### Si2Ge3C3 (Pm): finding the biaxial strain in the (100) plane that gives the wanted volume per atom

The task: find the biaxial strain in the (100) plane at which Si2Ge3C3 (Pm) has a volume per atom of 14.17 Å³, within 0.01 Å³. We use MACE-MPA-0 in MACE for each run. Pick from 0, +0.8, +1.6 and +2.4 %. Those are the only settings we can run.

At 0 %, the first run gives 13.92 Å³.

The last value was too low. Since stretching a crystal usually gives it more volume, the right move is toward +1.6 %. The result there is 14.08 Å³.

A straight line through the last two runs reaches the target at about +2.50 %. The nearest available setting is +2.4 %. It gives 14.17 Å³.

That is within the tolerance, so the search stops here.